## Search over strain along [010] under uniaxial stress for a chosen minimum optical phonon frequency of WMo3 (Cmmm)

This entry records a search over strain along [010] under uniaxial stress for WMo3 (Cmmm). The target is a minimum optical phonon frequency of 92.23 cm⁻¹, within 0.60 cm⁻¹, and each run is an EAM calculation in LAMMPS. The available runs cover -4.5, -3, -1.5 and 0 % and nothing in between.

The run at −1.5 % comes out at 97.07 cm⁻¹. Since the result is too high and one point gives no direction, I add a run at −4.5 %. It gives 91.08 cm⁻¹.

The runs at −4.5 % and −1.5 % bracket the target. Next is −3 %, between the two: 94.02 cm⁻¹. No available setting hits the target of 92.23 cm⁻¹ within the tolerance. It lies between the results of −4.5 % and −3 %, which are next to each other. Of these two, −4.5 % comes closest, giving 91.08 cm⁻¹. By a straight line between them, the target would be reached at about −3.9 %.